## Finding the biaxial strain in the (001) plane that gives Hf2SiGeO8 (I-4) a chosen density

We want to know at which biaxial strain in the (001) plane the density of Hf2SiGeO8 (I-4) reaches 8.09 g/cm³, within 0.01 g/cm³. We answer this with PBEsol calculations in VASP. Runs are available at 0, +0.5, +1 and +1.5 % and at no other settings.

The first run, at +0.5 %, gives 8.14 g/cm³. The value obtained so far is too high. Since stretching a crystal usually lowers its density, the next run uses +1.5 %, which gives 8.04 g/cm³. At +1 %, the available setting closest to the linear estimate of +1.00 % from the last two runs, the result is 8.09 g/cm³. The result is close enough to the target of 8.09 g/cm³, and no further runs are needed.